### A search over strain along [001] under uniaxial stress for a chosen maximum atomic spin moment of NbVO4 (I4_1md)

The aim was to find the strain along [001] under uniaxial stress at which the maximum atomic spin moment of NbVO4 (I4_1md) reached 1.56 μB, within 0.01 μB. This was done with PBE calculations in VASP. The crystal structures had been relaxed with PBEsol before these calculations were made. Only the settings -4.5, -3, -1.5 and 0 % were available for the runs.

The first run, at 0 %, gave 1.62 μB. At the outermost setting the value was too high. This left the settings on one side only, and of these -3 % was taken next. It gave 1.56 μB. Since this fell within the tolerance, the search stopped after two runs.